# Screening crystals of space group P-6m2 that contain selenium for a target formation energy

Which of 9 crystals of space group P-6m2 that contain selenium reaches a formation energy of -0.49 eV/atom, within 0.03 eV/atom? To answer this, the formation energy is computed with PBE+D3(BJ) in GPAW 26.7.0 for one candidate at a time. The following table gives the mean nearest-neighbour distance of the candidates, taken from calculations made earlier.

```
candidate  mean nearest-neighbour distance (Å)
InSe                                      2.66
TiTeSe                                    2.67
NbVSe2S2                                  2.48
V2SeS3                                    2.38
PtMoSe4                                   2.55
HgPbSe2                                   2.72
TiWSe2S2                                  2.48
VWSe4                                     2.51
VBiSe4                                    2.71
```

Among crystals of space group P-6m2 that contain selenium, earlier results show that those with a larger mean nearest-neighbour distance mostly have a higher formation energy. This guides the choice of the next candidate.

Beginning with VBiSe4, the workflow obtains a formation energy of -0.24 eV/atom. Since the result lies above the target, a crystal with a smaller mean nearest-neighbour distance is taken next: InSe, at 2.66 Å, which gives -0.49 eV/atom. The result matches the target of -0.49 eV/atom within the tolerance, so the search stops with this crystal.